Tuning the lattice parameter c of Ba2NbFeO6 (P4/mmm) by share of O replaced by Cl

The aim is to find the share of O replaced by Cl that brings the lattice parameter c of Ba2NbFeO6 (P4/mmm) to 8.305 Å, to within 0.100 Å. Calculations use MACE-MPA-0 in MACE 0.3.16. We can run at 0, 4.17, 8.33 and 16.67 % only.

Starting at 4.17 %, the calculation yields 8.963 Å.
That is too high, and one run does not show which way to go, so a second run follows at 0 %. It gives 8.306 Å.
That is close enough to the target of 8.305 Å, and the search stops here.